# Finding the pressure for a target band gap in H3SeC4 (P2_1/c)

The task is to find the pressure that gives H3SeC4 (P2_1/c) a band gap of 2.17 eV. The result may differ from the target by 0.02 eV. Each run uses rVV10 in the unnamed plane-wave code. Calculations are available only at 0, 1.5, 3 and 6 GPa.

A first calculation at 6 GPa yields 1.85 eV. The first run was made at a setting at one end of the range, and its value was too low, so only settings on one side remain. The next run therefore uses 1.5 GPa, which gives 2.06 eV. A straight line through the last two runs reaches the target at about -0.9 GPa. The nearest available setting is 0 GPa. It gives 2.17 eV. This is within the tolerance of the target. The search stops here.